# Finding the share of Se replaced by Te that gives InCuSeS (P1) the wanted lattice parameter a

Using PET-OMat-S+D3(BJ) in UPET, I vary the share of Se replaced by Te until the lattice parameter a of InCuSeS (P1) is 7.096 Å to within 0.010 Å. My runs have to be done at one of 0, 25, 50, 75 and 100 %.

At 25 % the result is 6.970 Å.

That is too low, and one run does not tell me which way to go, so I made a second run at 75 %. It gives 7.091 Å.

This is within tolerance, so the search ends after two runs.